Sought: a crystal among 11 crystals that contain yttrium whose refractive index is 2.04, within 0.03. The refractive index is obtained with PBEsol in VASP 6.6.1, for one candidate at a time. The minimum direct gap of each candidate, known from earlier calculations, is listed in the following table.

```
candidate          minimum direct gap (eV)
YNbO4 (P2_1)                          2.90
Na3CaYTe4 (P-43m)                     2.45
YAl2GaN4 (C2/m)                       1.95
YScH6O6 (P-6)                         4.03
YAlO3 (P3m1)                          3.05
YGaInN3 (P3m1)                        1.40
Y2S3 (P-3m1)                          1.92
YTaO4 (P-4m2)                         2.79
YF3 (ReO3 type)                       7.76
YScAl2N4 (P-42m)                      1.71
YAsO4 (I4_1/amd)                      3.79
```

The choice was guided by earlier results for crystals that contain yttrium, in which the refractive index is mostly lower where the minimum direct gap is larger.

1. The calculation for the first candidate, Y2S3, yields 2.73.
2. A crystal with a larger minimum direct gap is required, as the last value is too high. YScH6O6, whose minimum direct gap is 4.03 eV, yields 1.92.
3. A straight line through the last two results puts the target at a minimum direct gap of about 3.72 eV. Of the remaining candidates, YAsO4 comes closest with 3.79 eV, and it gives 1.91.
4. The result for YAsO4 has moved away from the target, against the rule of thumb, so the minimum direct gap is not all that counts. The search is continued. With the result too low, YAlO3 is taken next, as its minimum direct gap of 3.05 eV is smaller. It gives 2.02.

The target of 2.04 is matched within the tolerance by this crystal, and the search was closed after four runs.